## Among crystals that contain boron, a crystal with the wanted effective hole mass

This search covers 9 crystals that contain boron and looks for an effective hole mass of 2.4 mₑ within 0.1 mₑ, using PBEsol as implemented in Quantum ESPRESSO 7.5 for one candidate after another.

The following table collects the band gap of the candidates from earlier calculations.

```json
[
  {"candidate": "Al4GaBN6", "structure": "Cm", "band gap (eV)": 3.8},
  {"candidate": "Y2ScBN4", "structure": "Cm", "band gap (eV)": 1.7},
  {"candidate": "Ba2CaB2O6", "structure": "R-3m", "band gap (eV)": 4.3},
  {"candidate": "AlGa2BN4", "structure": "Pm", "band gap (eV)": 2.9},
  {"candidate": "B3SbP2", "structure": "I-4m2", "band gap (eV)": 0.4},
  {"candidate": "Zn3GaBN4", "structure": "Cc", "band gap (eV)": 0.8},
  {"candidate": "Al3B2As3P2", "structure": "Imm2", "band gap (eV)": 0.3},
  {"candidate": "YSc3B4O12", "structure": "R32", "band gap (eV)": 4.6},
  {"candidate": "B4P3N", "structure": "P-43m", "band gap (eV)": 0.5}
]
```

To pick candidates we lean on earlier results for crystals that contain boron: those with a larger band gap mostly have a larger effective hole mass. First up is B3SbP2, with a result of 0.3 mₑ. The result is below the target. We move to a larger band gap and pick YSc3B4O12 (4.6 eV), which gives 2.4 mₑ. This is close enough to the target of 2.4 mₑ, and the search ends with this crystal after two runs.